**Volume per atom of Sc2AsTe (R-3m) as a function of share of Sc replaced by Y**

The aim is the share of Sc replaced by Y giving Sc2AsTe (R-3m) a volume per atom of 24.632 Å³, within 0.100 Å³, found by r2SCAN calculations in the unnamed code. The runs are restricted to 0, 33.3, 50, 83.3 and 100 %.

The search starts at 0 %, with 22.942 Å³.

The next run uses 33.3 % and gives 24.345 Å³. It lies on the only remaining side, because the first run, at an extreme setting, was too low.

The last step went the right way but not far enough, so 50 % is next, giving 25.029 Å³.

No available setting reaches the target of 24.632 Å³. The neighbouring settings 33.3 % and 50 % give results on either side of it, but neither lies within the tolerance. The closest is 33.3 %, with 24.345 Å³, and a straight line between the two results reaches the target at about 40 %.